### Share of Te replaced by Se required for a given electronic permittivity of AlAgSiTe4 (I-4)

Problem: find the share of Te replaced by Se at which the electronic permittivity of AlAgSiTe4 (I-4) reaches 7.2 within 0.1. The electronic permittivity is calculated with r2SCAN in the unnamed code. Runs can be performed at 0, 25, 50, 75 and 100 %, and at no other setting.

The first run, at 0 %, gives 8.4.

With 25 %, the next run gives 7.9. This setting was chosen because the first run, made at the outermost available setting, gave a value above the target, which leaves settings on one side only.

A straight line through the two most recent runs puts the target at roughly 60 %. The next run uses 50 %, the closest possible setting, and yields 7.2.

The result lies within the tolerance, so the search ends here.

Every run from the preceding description appears in the table below, in sequence.

| share replaced (%) | electronic relative permittivity |
|---|---|
| 0 | 8.4 |
| 25 | 7.9 |
| 50 | 7.2 |